Which biaxial strain in the (001) plane brings the density of states near the Fermi level of Nb3Si (Pm-3n) to 1.210 states/eV per atom, within 0.010 states/eV per atom? OFR2 calculations in VASP are made at several settings to find out. Runs are available only at -2.25, -1.5, -0.75 and 0 %.

The run at 0 % comes first and gives 1.336 states/eV per atom. With the extreme setting, the first result was too high. The search therefore continued on the one remaining side with -1.5 %, which gave 1.207 states/eV per atom.

The value is close enough to the target, so no further run is needed. The search took two runs. The runs, interpolated, put exactly 1.210 states/eV per atom at about -1.465 %.